The search covers 9 crystals of space group Cm, with a degree of spin polarisation near the Fermi level of 77 %, within 2 %, as the aim. One candidate at a time is calculated with PBEsol in SIESTA 5.4.2.

The mean atomic mass of each candidate is already known and is listed below.

```
candidate  mean atomic mass (u)
CoNiCu                    60.39
Co3Ni3Pd4                 77.86
FeCo5                     58.42
Co2Ni3Cu2                 60.15
Co4Cu                     59.86
FePt3B4                   85.54
Fe2NiCu                   58.48
FeCo3B4                   34.49
FeCo2NiB2                 42.34
```

Earlier results for crystals of space group Cm show that those with a higher mean atomic mass mostly have a higher degree of spin polarisation near the Fermi level. The choice of candidate follows this rule. The search starts with FeCo3B4, which gives 12 %. Since the result is too low, Co3Ni3Pd4 is taken next, with its higher mean atomic mass of 77.86 u. It gives 76 %. This crystal matches the target, and the search ends here.